Question: at which biaxial strain in the (100) plane does the effective hole mass of Na3V6N11 (P4bm) reach 1.70 mₑ, within 0.01 mₑ? Answered with r2SCAN calculations in the unnamed code. Runs are limited to 0, +1.2, +2.4 and +3.6 %.

Initial setting 0 % gives 1.67 mₑ. With the first run at one end of the range and its value too low, there is only one direction left to search. +2.4 % comes next and yields 1.75 mₑ. Drawing a straight line through the last two results gives about +0.9 %. +1.2 % is the nearest setting and yields 1.70 mₑ. That is near enough to 1.70 mₑ, so the search ends after three runs.